Calculations with PBEsol in Quantum ESPRESSO are used to find the biaxial strain in the (0001) plane at which Si4SnC5 (P3m1) attains a band gap of 0.49 eV, to within 0.01 eV. Calculations are available only at the settings -0.8, 0, +0.8 and +1.6 %.

The search begins at +0.8 %, where the result is 0.58 eV. The value is above the target, but one result cannot show how the setting should change. A second run at +1.6 % gives 0.65 eV. A linear estimate from the last two results places the target near -0.23 %. The closest setting available, 0 %, yields 0.49 eV. This satisfies the tolerance, which concludes the search.

The table below collects the runs described above in chronological order.

| strain (%) | band gap (eV) |
|---|---|
| 0.8 | 0.58 |
| 1.6 | 0.65 |
| 0 | 0.49 |